The question was which of 8 crystals of space group Cmcm that contain oxygen came to a band gap of 0.97 eV, within 0.20 eV. Candidates were calculated one after the other with SCAN in VASP. Geometry: relaxed with r2SCAN prior to the calculations recorded here. Candidates, with their mean atomic mass already known:

| candidate | mean atomic mass (u) |
|---|---|
| CaSO4 | 22.7 |
| CrPO4 | 24.5 |
| MgSO4 | 20.1 |
| VCrO4 | 27.8 |
| K2TeOF4 | 37.2 |
| CrSbO4 | 39.6 |
| CrAsO4 | 31.8 |
| TaFeO4 | 50.1 |

Among crystals of space group Cmcm that contain oxygen, a higher mean atomic mass had mostly gone with a smaller band gap in earlier results. The search was steered by this. The search began with CaSO4. Result: 6.82 eV. Result too high. Moved to a higher mean atomic mass with TaFeO4 (50.1 u): 0.89 eV. That matched the target of 0.97 eV within the tolerance, and the search among crystals stopped here.